# Searching over the number of layers for a wanted ionisation energy of WSe2 (P6_3/mmc)

We vary the number of layers for WSe2 (P6_3/mmc). The goal is an ionisation energy of 5.294 eV, within 0.010 eV. The calculations use optB88-vdW in CP2K 2026.2. The runs are limited to 1, 2, 3 and 5 layers.

The first run is at 5 layers. It gives 5.076 eV. The first run sits at one end of the available settings. Its value is too low. Settings on one side remain to be tried. Next comes 2 layers, with a result of 5.209 eV. The last change helped, but not enough. We go on to 1 layer, which gives 5.291 eV. This result matches 5.294 eV within the tolerance. So the search is complete.